Locating the pressure at which CuO (P4_2/mmc) attains a target density

The aim is to find the pressure that brings the density of CuO (P4_2/mmc) to 5.905 g/cm³ with a tolerance of 0.020 g/cm³. Calculations are carried out at the RPBE level in SIESTA 5.4.2. No settings other than 0, 2, 4, 6 and 8 GPa were included in the calculations.

The first calculation, at 0 GPa, gives 5.635 g/cm³. The result to date is too low. It is established that pressure raises the density, so the search continues with 4 GPa, for which a value of 5.815 g/cm³ is obtained. A linear estimate based on the last two runs places the target near 6.0 GPa. The closest setting available is 6 GPa, which yields 5.898 g/cm³. The target is reproduced within the tolerance, and the search terminates at this point.